## Searching films with (10-10) faces for the desired ionisation energy

This section follows a search through 12 films with (10-10) faces for an ionisation energy of 5.921 eV, with a tolerance of 0.070 eV, where each candidate was calculated in turn with r2SCAN+rVV10 in the unnamed plane-wave code. The following table gathers the band gap of the candidates, taken from earlier calculations.

| candidate | crystal structure | film | band gap (eV) |
|---|---|---|---|
| SrNiO3(10-10) | P6_3mc | 9.3 Å | 1.660 |
| AlAs(10-10) | – | 14 Å, As at the surface | 1.812 |
| Al4As3N(10-10) | – | 14 Å, N at the surface | 1.385 |
| SiGe2Pb3C6(10-10) | P31m | 5.2 Å | 0.202 |
| SnPb2Te2Se(10-10) | P-3m1 | 11.8 Å | 0.573 |
| AlP(10-10) | wurtzite | 16.7 Å | 2.114 |
| AlInO3(10-10) | P6_3/mmc | 8.5 Å | 1.966 |
| Al4As3P(10-10) | – | 14 Å, P at the surface | 1.931 |
| K2Ge2Pb2O7(10-10) | P-3 | 15.0 Å | 2.875 |
| CdS(10-10) | wurtzite | 10.7 Å | 1.843 |
| AlInCu2O4(10-10) | P-3m1 | 8.1 Å | 0.638 |
| ZrGe2O6(10-10) | P-31m | 12.7 Å | 3.386 |

Since earlier results for films with (10-10) faces mostly pair a larger band gap with a higher ionisation energy, candidates were chosen with this in mind.

The first calculation, for Al4As3P(10-10), gives an ionisation energy of 5.731 eV. To raise the value, the search moves to a larger band gap and takes AlP(10-10) (2.114 eV), which gives 5.913 eV. That matches 5.921 eV within the tolerance, so this crystal is the one being looked for.